Target: a volume per atom of 25.695 Å³ ± 0.080 Å³ for Ga2In2Se3S (P3m1). Parameter varied: pressure. Method: PET-MAD-S 1.6+D3(BJ), UPET. Only the settings 0, 0.5, 1 and 2 GPa are available for the calculations.

The first run is made at 0 GPa and gives 25.945 Å³. At this stage the result is too high, and pressure lowers the volume per atom. Setting 0.5 GPa is therefore run next. It gives 25.555 Å³. At this point the search stops without success. The results for the adjacent settings 0 GPa and 0.5 GPa lie on either side of the target of 25.695 Å³, but neither is within the tolerance. Setting 0.5 GPa is the closer, with 25.555 Å³. Drawing a straight line between the two results gives about 0.32 GPa for the target.